At which biaxial strain in the (0001) plane does Zn2TeSe (P3m1) attain a density of 5.49 g/cm³, to within 0.01 g/cm³? This was determined from PBEsol calculations performed with VASP. Calculations are available only at the following settings: 0, +1, +2 and +3 %.

The first run, at 0 %, gives 5.57 g/cm³.

It is known that stretching a crystal usually lowers its density. As the value so far was too high, the search moved to +2 %, where the result was 5.41 g/cm³.

Drawing a straight line through the two most recent runs gives an estimate of about +1.0 %. The nearest setting available is +1 %, which yields 5.49 g/cm³.

At +1 %, the result of 5.49 g/cm³ lies within the tolerance, and the search ends after three runs.